Calculations with PET-OMAD-S in UPET are used to identify the share of Se replaced by S that brings the bulk modulus of CdSe (wurtzite) to 55.36 GPa, within 0.40 GPa. Calculations can be performed only at the following settings: 0, 25, 50, 75 and 100 %.

The search begins at 25 %, where the result is 52.75 GPa. This value is too low, and a single run does not indicate in which direction to proceed. A second run is therefore made at 50 %, giving 55.23 GPa. The result is therefore close enough to the target of 55.36 GPa, and the search ends after two runs.